One candidate at a time, LDA+SOC calculations in the unnamed code give the volume per atom of 10 crystals of two elements, until one reaches 19.6 Å³ within 0.5 Å³. The candidates and their known mean atomic masses are as follows.

| candidate | structure | mean atomic mass (u) |
|---|---|---|
| GaAs | zinc blende | 72.32 |
| AlCd3 | P-3m1 | 91.05 |
| GaN | zinc blende | 41.87 |
| MgTe | wurtzite | 75.95 |
| InTe | rock salt | 121.21 |
| KIr | CsCl type | 115.66 |
| CsCl | CsCl type | 84.18 |
| SnSb | rock salt | 120.23 |
| ZnSe | zinc blende | 72.18 |
| AgCl | rock salt | 71.66 |

Among crystals of two elements, a higher mean atomic mass has mostly gone with a larger volume per atom in earlier results, and the search uses this.

First comes KIr, whose volume per atom is 21.0 Å³. This is too high, so a crystal with a lower mean atomic mass is next: AlCd3, with 91.05 u. It gives 19.6 Å³. This result lies within the tolerance, which identifies the crystal being searched for.